At what pressure does CaV2O6 (C2/m) have a refractive index of 2.01, within 0.02? This is determined by calculation, using PBE in VASP. The settings that can be calculated are 0, 1.5, 3 and 6 GPa. Values in between cannot be run.

The first run, at 3 GPa, gives 2.08. This is too high, and a single run does not show which way to go, so a second run was made at 1.5 GPa. It gives 2.01. This is within tolerance of the target, so the search ends after two runs.